The question is at which share of Ni replaced by Pt the maximum atomic spin moment of MnFeNi6 (Fm-3m) reaches 3.439 μB, within 0.030 μB. I answered it with PBEsol calculations in the unnamed plane-wave code. The setup allows runs at 0, 33.3, 66.7, 83.3 and 100 % and at no other settings.

Starting at 83.3 % gives 3.592 μB. Too high. One point does not tell which way to move, so the next run is at 100 % and gives 3.690 μB. A straight line through the last two runs reaches the target at about 57 %. The nearest available setting is 66.7 %, which gives 3.445 μB. That is within the tolerance of the target, so the search ends here.